We determine the biaxial strain in the (001) plane at which the band gap of Mg2SO (P4/mmm) reaches 3.148 eV to within 0.006 eV, using PBEsol calculations in VASP 6.6.1. The search is restricted to the discrete settings -1, -0.5, 0, +0.5 and +1 %.

Starting at 0 %, we obtain 3.119 eV. With the result too low and only one point available, the trend cannot be inferred, so we also calculate at +1 %, obtaining 3.057 eV. A linear estimate based on the last two runs places the target near −0.47 %. The closest setting available is −0.5 %, which yields 3.150 eV. The target is reproduced within the tolerance, and the search terminates at this point.